Selecting from crystals of space group Pm by density

Task: among 13 crystals of space group Pm, identify one whose density is 5.0 g/cm³ to within 0.2 g/cm³. The density is obtained with SevenNet-0 calculations in SevenNet 0.13.0, one crystal at a time. Each candidate's mean atomic mass is already available and is listed here.

| candidate | mean atomic mass (u) |
|---|---|
| Al4CoNiPt2 | 77 |
| Al4Ni3Pt | 60 |
| Ga3InN4 | 48 |
| ZrSi3O8 | 25 |
| Mg7HgTe8 | 87 |
| Al5In3N8 | 37 |
| ZrTa2NiSi4 | 78 |
| NiPt3Si4 | 95 |
| MgZn4Hg3S8 | 72 |
| Ni4Pt4Si7Ge | 80 |
| Mg2ZnNiO4 | 30 |
| CoNiPd2Si2Ge2 | 66 |
| Ni6Pt2Si7Ge | 63 |

Among crystals of space group Pm, a higher mean atomic mass has mostly gone with a higher density in earlier results, and we use this to choose.

1. Starting with NiPt3Si4, the calculated density is 10.7 g/cm³.
2. Too high. We therefore take Ga3InN4, whose mean atomic mass is lower (48 u), and obtain 6.2 g/cm³.
3. Linearly, the target corresponds to a mean atomic mass of about 35 u. Among the remaining crystals, Al5In3N8, with 37 u, is nearest. It gives 4.9 g/cm³.

The target of 5.0 g/cm³ is met by Al5In3N8 (4.9 g/cm³), after three runs.